Calculations with r2SCAN+rVV10, carried out in VASP, were used to determine the pressure at which the lattice parameter a of Al2In4Sb3N3 (P3m1) equals 3.2900 Å within 0.0007 Å. The search is restricted to the computed settings, namely 0, 0.5, 1 and 1.5 GPa.

Starting at 0 GPa, the value obtained is 3.2916 Å. As pressure usually shortens the lattice parameters, and the value obtained so far was too high, the search continued with 0.5 GPa. The result was 3.2898 Å. The search therefore ends, having required two runs in total.